Strain normal to the plane of TiSiC2 (Cm) as a function of biaxial strain in the (001) plane

For TiSiC2 (Cm), the aim is a strain normal to the plane of 1.97 % within 0.20 %, reached by varying the biaxial strain in the (001) plane. The runs use PET-OMat-S in UPET. Calculations are available only at the settings -2.4, -1.2, +1.2 and +2.4 %.

The first run, at +2.4 %, gives -1.83 %. It is known that a crystal that is stretched in a plane usually gets thinner across it. As the result so far is too low, the search moves to -1.2 %, where the value is 0.94 %. The last two runs, joined by a straight line, point to roughly -2.5 %. At -2.4 %, the closest setting that can be used, the result is 1.91 %. The target of 1.97 % is thereby met within the tolerance, and the search ends after three runs.